Calculations with PET-OMat-S in UPET 0.3.1 are used to find the pressure at which the volume per atom of LiAlSn2P4 (I-4) is 22.292 Å³, within 0.100 Å³. Runs can be performed at 0, 1.5, 3 and 6 GPa and at no other settings.

A first calculation at 0 GPa gives 23.392 Å³.

The current value is too high. It is known that pressure lowers the volume per atom. The search therefore moves to 3 GPa, which yields 22.247 Å³. Since this is within the tolerance, the search terminates here, having required two runs.